I looked for the strain along [11-20] under uniaxial stress at which the uniaxial stress of Th2Co17 (R-3m) comes to -6.255 GPa, within 0.600 GPa, using PBEsol in the unnamed code. We can only run the calculations at -3, -1.5, +1.5 and +3 %.

At +1.5 %, the first run gives 3.185 GPa. The value so far is too high. Since more stretching needs more tensile stress, the next run was -1.5 %, which gave -3.181 GPa. The last two runs give a linear estimate of about -2.9 %. The next run is at -3 %, the nearest setting, and gives -6.236 GPa. This lies within the tolerance of the target, which ends the search.